Calculations with UPET, using PET-OMat-S, are performed candidate by candidate in order to find which of 14 crystals of space group I-4m2 has a density of 6.72 g/cm³, within 0.10 g/cm³. For each candidate, the mean atomic mass is available beforehand, as shown below.

```
candidate     mean atomic mass (u)
SiSn                         73.40
Y2GeS4                       54.10
La2Ga5In5Co                  96.88
ErNbO4                       54.03
GaIn4Bi5                    157.39
Ga2TlSb3                    118.18
Si5Sn                        43.19
GaInGeSe4                    81.87
GaSb                         95.74
GaIn2P3                      65.38
NbSi2BiO8                    40.50
V2GeTe4                      97.84
MgCu4O5                      35.85
ScGeSbTe2Se2                 93.21
```

In earlier results for crystals of space group I-4m2, the mean atomic masses and densities have mostly risen together, a higher mean atomic mass usually meaning a higher density. The selection follows this pattern.

1. We begin with Si5Sn, which gives 3.17 g/cm³.
2. The next candidate, GaIn4Bi5, has a higher mean atomic mass, namely 157.39 u, since the last result was too low. Its value is 6.70 g/cm³.

The target of 6.72 g/cm³ is matched to within the tolerance, and the search among the crystals stops here.